For Si3Ge3N8 (Pm), I want to know at which biaxial strain in the (001) plane the band gap equals 4.59 eV to within 0.02 eV. I run GPAW with HSE06@PBE at a series of settings to find out. I did not relax the structures in this step. They come from an earlier relaxation with r2SCAN. I can only run calculations at the following settings: -1.6, -0.8, 0, +0.8 and +1.6 %.

At 0 % I get 4.88 eV. The value is too high so far. With only one point the direction is unknown, so next I calculated at -1.6 % and got 5.07 eV. On a linear estimate through the last two runs, the target lies at about +2.44 %. I used +1.6 %, the nearest available, and obtained 4.59 eV. Since this is within the tolerance, no further runs were needed.